## The transverse speed of sound of crystals that contain cobalt and the choice of one crystal to match a target

We searched among 13 crystals that contain cobalt for one with a transverse speed of sound of 4.1 km/s, within 0.1 km/s, calculating the transverse speed of sound of one candidate at a time with PET-OMAD-S in UPET. The known mean atomic mass of each candidate is given below.

\begin{tabular}{lr}
\hline
candidate & mean atomic mass (u) \\
\hline
LiCoO2 (R-3m) & 24.47 \\
Ga2CoRu (P4/mmm) & 74.86 \\
TaCo2Rh (P4/mmm) & 100.43 \\
Na2Co4CuAgO8 (P-1) & 36.32 \\
Co3PtSi4 (R3) & 60.53 \\
Co3PdSi4 (R3) & 49.44 \\
LuCo3B2 (P6/mmm) & 62.23 \\
Al3CoRh2 (P-3m1) & 57.62 \\
NaCoO2 (R-3m) & 28.48 \\
AlCo2CuO4 (C2/m) & 34.05 \\
CoSb3 (Im-3) & 106.05 \\
Al4Co3Os (Im-3m) & 59.37 \\
TaCo3 (Cu3Au type) & 89.44 \\
\hline
\end{tabular}

The choice was guided by earlier results for crystals that contain cobalt: among them, a higher mean atomic mass mostly came with a lower transverse speed of sound. The first candidate was Co3PtSi4, whose transverse speed of sound came out as 3.1 km/s. The value lay below the target, so the search moved to a lower mean atomic mass. For NaCoO2, with 28.48 u, the calculation gave 4.1 km/s. The result was within the tolerance of the target, which identified this crystal as the one sought.